Runs with PBEsol in VASP are used to find the biaxial strain in the (001) plane at which the band gap of ZnI2O6 (P2_1) equals 2.89 eV within 0.01 eV. Calculations are available only at the following settings: -1.5, -0.75, 0, +0.75 and +1.5 %.

The search begins at +1.5 %, with a result of 2.95 eV. Starting at an extreme setting gave a value above the target. The remaining candidates therefore all lie on one side, and 0 % is tried next. The result is 2.91 eV. A straight line through the last two runs reaches the target at about −0.75 %. The nearest available setting is −0.75 %, which gives 2.89 eV. This lies within the tolerance of the target, so the search ends after three runs.